Using r2SCAN+D3(BJ) in the unnamed plane-wave code, the formation energy is calculated candidate by candidate until one of the 8 crystals of space group Fm-3m comes within 0.050 eV/atom of −2.295 eV/atom.

The table below lists the mean nearest-neighbour distance of each candidate, taken from earlier calculations.

```
candidate  mean nearest-neighbour distance (Å)
Ba2AlRuO6                                2.124
Ba2LuSbO6                                2.200
Na6CdCl8                                 2.713
Na6CdBr8                                 2.872
Ba2TiSiO6                                2.048
Sr2SiGeO6                                1.984
K2MgZnF6                                 2.150
Na6CdI8                                  3.110
```

Within crystals of space group Fm-3m, earlier results point to a higher formation energy for those with a larger mean nearest-neighbour distance, in most cases. This serves as a guide in the search.

For Ba2TiSiO6, the first candidate, the result is −3.189 eV/atom. With the result too low, Na6CdCl8 follows, having a larger mean nearest-neighbour distance of 2.713 Å. It gives −2.017 eV/atom. That is too high, so a crystal with a smaller mean nearest-neighbour distance comes next: Ba2LuSbO6, with 2.200 Å. It gives −3.019 eV/atom. Outcome of the search: no match. From the guiding rule and the results so far, the mean nearest-neighbour distance sought is between 2.200 Å and 2.713 Å. Among the candidates that remain untried, none has a value in this range. Of all the computed crystals, Na6CdCl8 came closest, at −2.017 eV/atom.